Which of these 10 crystals that contain aluminium has an effective electron mass of 0.257 mₑ, within 0.030 mₑ? The effective electron mass is calculated with r2SCAN in VASP, one candidate at a time. For the structures, we relied on a prior relaxation with PBEsol.

Earlier calculations give the band gap of each candidate, listed below.

| candidate | structure | band gap (eV) |
|---|---|---|
| AlGa4P5 | R3m | 1.853 |
| Sc2AlInN4 | P2/m | 1.841 |
| AlGaAg2O4 | Pc | 0.930 |
| Al2SbAs | P-4m2 | 1.074 |
| Lu2ScAlO6 | I4/m | 4.155 |
| NbAlO4 | P2_12_12 | 2.740 |
| Al4GaSb5 | R3m | 0.989 |
| AlGaInAs3 | Imm2 | 0.988 |
| Sc6AlInN8 | Cm | 0.890 |
| Al5SbAs4 | I-4m2 | 1.452 |

Among crystals that contain aluminium, a larger band gap has mostly gone with a larger effective electron mass in earlier results, and the search uses that as a guide. We start with Al5SbAs4, which gives 0.352 mₑ. Since that is too high, we pick Al4GaSb5, whose band gap is smaller at 0.989 eV. Its result is 0.097 mₑ. Going by a linear estimate through the last two results, the target needs a band gap of about 1.280 eV. Next is Al2SbAs, closest at 1.074 eV, which gives 0.187 mₑ. This search comes up empty. The results from three runs and the selection rule put the wanted band gap between 1.074 eV and 1.452 eV, and no remaining candidate has a value in that span. For reference, the closest was Al2SbAs at 0.187 mₑ.